This search concerns SiGe2C (P-4m2) and its density. The target is 4.676 g/cm³, with a tolerance of 0.010 g/cm³. The setting to vary is the biaxial strain in the (001) plane, and the runs use PET-MAD-S 1.6 in UPET. The only settings that can be computed are -2, -1, 0, +1 and +2 %.

The first setting tried is 0 %. The calculation gives 4.706 g/cm³. The last value was too high. It is known that stretching a crystal usually lowers its density. We therefore try +1 %. With this setting the result is 4.647 g/cm³. No available setting meets the target. The results for 0 % and +1 % lie on either side of 4.676 g/cm³. Both miss the tolerance. The closest is +1 %, which gives 4.647 g/cm³. Straight-line interpolation puts the target at about +0.5 %.